Screening of films that contain selenium for a chosen ionisation energy

The aim is an ionisation energy of 5.412 eV (within 0.070 eV) among 16 films that contain selenium. HSE06 calculations in VASP 6.6.1 treat one candidate at a time.

Previously calculated values of the band gap for all candidates are collected in the table that follows.

| candidate | crystal structure | film | band gap (eV) |
|---|---|---|---|
| ZnGaAgSe3(010) | Cm | 10.0 Å | 2.327 |
| Pb3TeSe2(110) | P2/m | 7.6 Å | 1.234 |
| SrAlGaSe4(100) | P4/nbm | 7.7 Å | 3.464 |
| BaAgSeF(100) | P4/nmm | 8.6 Å | 2.062 |
| ZnAlAsSe(11-20) | R3m | 8.0 Å | 2.662 |
| Ge2TeSe(11-20) | R3m | 4.1 Å | 1.410 |
| GaCdSbSe(11-20) | R3m | 19.4 Å | 1.353 |
| ZnCd4Te4Se(100) | I-4m2 | 9.0 Å | 2.129 |
| Sr5TeSe4(001) | I4/m | 9.4 Å | 3.069 |
| Ag2SnTe2Se(010) | Cmc2_1 | 20.1 Å | 0.884 |
| SrAgBiSe3(010) | P2_1/m | 10.4 Å | 2.176 |
| Zn2BeTeSe2(11-20) | P3m1 | 9.9 Å | 2.865 |
| ZnInAsSe(11-20) | R3m | 16.7 Å | 1.557 |
| Ag2SnSeS2(100) | Cmc2_1 | 18.3 Å | 1.572 |
| InHgPSe(11-20) | R3m | 12.6 Å | 1.395 |
| Bi2SeO6(110) | Ccce | 10.7 Å | 4.113 |

Earlier results for films that contain selenium indicate that those with a larger band gap mostly have a higher ionisation energy, which is used to guide the search.

The calculation for ZnInAsSe(11-20) comes first and returns 5.569 eV. Since the value is too high, InHgPSe(11-20) is tried next, having a smaller band gap of 1.395 eV. It yields 5.762 eV. Against expectation, InHgPSe(11-20) moves the result away from the target, so more than band gap is at work. The search proceeds. A smaller band gap is needed, and Ag2SnTe2Se(010) (0.884 eV) is calculated next, returning 5.389 eV. Since this agrees with the target of 5.412 eV, the search ends with this crystal.